## Finding the strain along [0001] under uniaxial stress that gives TiSiC2 (R3m) a chosen volume per atom

For TiSiC2 (R3m), which strain along [0001] under uniaxial stress gives a volume per atom of 11.56 Å³? Within 0.01 Å³ is close enough. Calculations with PET-OMAD-S in UPET 0.3.1 will tell. The available settings are -1.6, -0.8, 0, +0.8 and +1.6 %. No others can be run.

At +1.6 %, the starting point, the value is 11.74 Å³. So far the value is too high. Since stretching a crystal usually gives it more volume, the search moves to 0 %. The result is 11.64 Å³. On a straight line through the last two results, the target lies at about −1.28 %. At −1.6 %, the nearest available setting, we get 11.56 Å³. The result falls within the tolerance. No further runs are needed.